Which of 14 crystals of space group R-3m has a density of 10.48 g/cm³, within 0.30 g/cm³? The density is calculated with PBE in CP2K, one candidate at a time.

Known mean atomic masses of the candidates:

\begin{tabular}{lr}
\hline
candidate & mean atomic mass (u) \\
\hline
NiCu & 61.1 \\
Hf2SiC & 99.3 \\
LiYF4 & 28.6 \\
TiMo & 71.9 \\
HfSn3S8 & 65.9 \\
NaTiO2 & 25.7 \\
Hf5P4C & 102.8 \\
TaMo & 138.4 \\
NaSbS2 & 52.2 \\
LaCu2Si & 73.5 \\
CuPdSi4 & 47.1 \\
Li4Mg2SnPb & 50.3 \\
GaP & 50.3 \\
TiGeN2 & 37.1 \\
\hline
\end{tabular}

The selection was guided by earlier results for crystals of space group R-3m, according to which those with a higher mean atomic mass mostly have a higher density.

First run, CuPdSi4: density 4.93 g/cm³. The value falls short of the target. A higher mean atomic mass is chosen, that of Hf5P4C (102.8 u), giving 10.20 g/cm³. This result meets the target of 10.48 g/cm³, so the crystal sought has been found, after two runs.